We determine the biaxial strain in the (111) plane at which PbTe (rock salt) has a volume per atom of 33.94 Å³. The tolerance is 0.04 Å³. Calculations use PBEsol as implemented in GPAW 26.7.0. Calculations are available only at 0, +0.8, +1.6 and +2.4 %.

At 0 %, the first calculation yields 33.22 Å³. The current result is too low. It is known that stretching a crystal usually gives it more volume. This points to +1.6 %, which yields 33.70 Å³.

A linear estimate places the target near +2.40 %. The closest available setting is +2.4 %. The run gives 33.93 Å³. The target, 33.94 Å³, is thus met within the tolerance. In total the search took three runs.